This search looks through 14 crystals of space group I-4 for a bulk modulus of 70.93 GPa, within 2.00 GPa. I ran PET-OMat-S calculations in UPET for one candidate after another.

From earlier calculations I already have the mean nearest-neighbour distance for every candidate, as shown in the following table.

| candidate | mean nearest-neighbour distance (Å) |
|---|---|
| ZrZnCu2S4 | 2.341 |
| Li4VO4 | 1.856 |
| CaMgGaAgSe4 | 2.553 |
| MnGaCu2Te4 | 2.605 |
| Cd4HgTe5 | 2.871 |
| SrCdSn2P4 | 2.604 |
| Al4SbAsP2 | 2.439 |
| BeCdSi2P4 | 2.277 |
| MgZnCd2S4 | 2.432 |
| ZnGaInTe4 | 2.708 |
| Na4VO4 | 2.009 |
| LiPbBO4 | 1.646 |
| LuYV2O8 | 1.853 |
| Cd2GePbAs4 | 2.573 |

Earlier results for crystals of space group I-4 show that those with a larger mean nearest-neighbour distance mostly have a lower bulk modulus. I use this to guide the choice.

I started with Li4VO4 and obtained 55.98 GPa. Since the value falls short of the target, I took LiPbBO4, whose mean nearest-neighbour distance is smaller at 1.646 Å. The result was 70.57 GPa. That matches the target of 70.93 GPa within the tolerance, so this is the crystal I was after.